Goal: a formation energy of -0.30 eV/atom, within 0.02 eV/atom. Candidates: 8 crystals that contain molybdenum. Method: optB88-vdW in VASP, one candidate per run. The table lists the volume per atom for each candidate. These values come from earlier calculations.

```
candidate,volume per atom (Å³)
TaMo (CsCl type),16.82
MoSi2 (P6_222),13.70
TaWMoN3 (R3),10.52
LaMo2B2 (I4/mmm),15.80
W7Mo (C2/m),16.00
RuMoGe2 (P2_1),15.30
MoP (WC type),14.71
VMoN (I4_1md),11.27
```

We use a trend from earlier results. In crystals that contain molybdenum, the formation energy is mostly higher when the volume per atom is larger.

We start with RuMoGe2. The result is -0.10 eV/atom. This is too high. So the next crystal should have a smaller volume per atom. We take MoSi2, with volume per atom 13.70 Å³. It gives -0.31 eV/atom. This crystal meets the target of -0.30 eV/atom. The search ends after two runs.